Using PBE+U in VASP 6.6.1, we calculate the volume per atom of 13 crystals that contain rubidium one by one until a value of 13.3 Å³, within 0.4 Å³, turns up.

The mean atomic mass of each candidate is already known and listed below:

```
candidate	mean atomic mass (u)
RbNiSO4 (P2_1)	34.32
RbTa2FeO7 (Pmc2_1)	55.93
RbFe2P6O18 (P-1)	24.85
Rb4Mg3MnF12 (R-3m)	34.89
RbCr11O17 (R3m)	32.05
RbLi2CrO3 (Cmcm)	28.48
Rb2Cr2Al2O7 (P-3m1)	33.91
RbSc2VF10 (Pmma)	29.74
Rb4Mn2NiO6 (C2/m)	46.65
RbCoAs3O9 (P1)	36.65
Rb2Fe2O3 (Pnma)	47.23
Cs2Rb4Mn2O5 (C2/m)	61.35
Rb2Fe3O4 (C2/c)	44.72
```

Among crystals that contain rubidium, a higher mean atomic mass has mostly gone with a larger volume per atom in earlier results, and this guides which candidate we try.

For RbCoAs3O9, the first crystal calculated, the volume per atom is 16.1 Å³.

That result is too high, so a crystal with a lower mean atomic mass comes next: RbLi2CrO3, whose mean atomic mass is 28.48 u. It gives 13.3 Å³.

This is the crystal we were looking for, so the search ends here.